Our aim is a crystal with a volume per atom of 16.4 Å³, within 0.3 Å³, among 14 crystals of space group P-3m1 that contain phosphorus. We calculate candidates one after the other with PBE in VASP 6.6.1.

Each candidate comes with a known mean atomic mass, listed below.

| candidate | mean atomic mass (u) |
|---|---|
| BP4 | 27 |
| GaP | 50 |
| Sb2P3H | 56 |
| Be2SbP3 | 39 |
| Ga2InP3 | 58 |
| Na2P3 | 28 |
| SiP7 | 31 |
| Lu2Si3P | 78 |
| YTaP2 | 83 |
| MgSbP | 59 |
| VBe2P3 | 27 |
| Ga2P3 | 46 |
| Si3P2 | 29 |
| Ge2BiP3 | 75 |

The search relies on earlier results for crystals of space group P-3m1 that contain phosphorus, in which a higher mean atomic mass mostly comes with a larger volume per atom.

The search begins with Be2SbP3. Its volume per atom is 17.4 Å³. The result is too high, so we move to a crystal with a lower mean atomic mass: SiP7, with 31 u. It gives 16.5 Å³. This crystal is the one the search looks for, so it ends here.